Our aim is a band gap of 0.801 eV for ZnSiN2 (P3m1), within 0.010 eV. The setting to vary is the pressure, and each run is a PBEsol calculation in FLEUR MaX-R8.1. All calculations start from structures relaxed earlier with PBE. Runs can be done at 0, 3, 6 and 9 GPa, but not at any setting in between or beyond.

The first run, at 3 GPa, gives 0.682 eV. Since the result is too low and the direction is not yet known, we make a second run at 0 GPa. The result is 0.601 eV. From a straight line through the two latest results, the target should be reached at about 7.4 GPa. Running at 6 GPa, the nearest option, gives 0.759 eV. Drawing a straight line through the last two points puts the target near 7.6 GPa, so we run at 9 GPa, the closest setting available, and get 0.833 eV. The target of 0.801 eV sits between the results of two neighbouring settings, 6 GPa and 9 GPa, but neither result is close enough. 9 GPa is the nearer of the two, with 0.833 eV. Joining the two results with a straight line gives an estimate of about 7.7 GPa.